Using PBEsol in GPAW 26.7.0, we searched for the pressure giving a Fermi velocity of 7.47 ×10⁵ m/s for ScAl3 (Cu3Au type), to within 0.04 ×10⁵ m/s. The available runs covered 0, 4, 8 and 12 GPa and no other settings.

The search began at 0 GPa, with a result of 7.14 ×10⁵ m/s. Because the first run, at an extreme setting, already gave a value that was too low, the search could only move in one direction. 4 GPa came next and gave 7.48 ×10⁵ m/s. This met the target of 7.47 ×10⁵ m/s within the tolerance after two runs in total. Interpolating between runs, exactly 7.47 ×10⁵ m/s would have been reached at about 3.88 GPa.